Which of 14 crystals that contain tungsten reaches a formation energy of −0.670 eV/atom? A deviation of up to 0.030 eV/atom is accepted. The candidates are calculated one after the other, using PET-MAD-S 1.6 in UPET. The volume per atom of each candidate is known from earlier calculations. The values are listed below.

| candidate | structure | volume per atom (Å³) |
|---|---|---|
| WMo3 | Immm | 15.87 |
| TaRuWC | P-6m2 | 13.23 |
| TaW | CsCl type | 16.85 |
| W2MoSiGe5 | C2 | 14.65 |
| W3Mo | Cu3Au type | 16.09 |
| TaWMoN3 | Amm2 | 10.33 |
| ZrWMo4N6 | P3m1 | 10.37 |
| PtWMo2 | Amm2 | 15.56 |
| W2Mo | Cmme | 15.91 |
| Nb3Al2WC2 | P3m1 | 14.19 |
| HfTaW2Si4 | Pmmm | 15.53 |
| VW3Si6Ge2 | Cm | 13.56 |
| Ti3W4 | Fmmm | 16.29 |
| Ti3Al2W3C4 | P-3m1 | 12.38 |

For crystals that contain tungsten, earlier results link the volume per atom to the formation energy. A larger volume per atom mostly means a higher formation energy. Candidates are chosen accordingly. ZrWMo4N6 is calculated first. It gives −0.617 eV/atom. The value lies above the target. So the next candidate should have a smaller volume per atom. TaWMoN3 is chosen, at 10.33 Å³. Its result is −0.654 eV/atom. The condition is fulfilled by this crystal. No further candidates are examined.